At which biaxial strain in the (100) plane does the strain normal to the plane of ZrHf2TeSe5 (Cm) reach 2.678 %, within 0.300 %? Calculations with PBE+D3(BJ) in VASP can answer this. Runs were possible at a fixed set of settings only. These were -3, -1.5, +1.5 and +3 %.

At +1.5 %, the calculation gives -1.201 %.

The search tries -3 % next and gets 2.588 %. The reason for this choice is simple. The value was too low, and a crystal that is stretched in a plane usually gets thinner across it.

This is close enough to the target of 2.678 %. The search stops after two runs.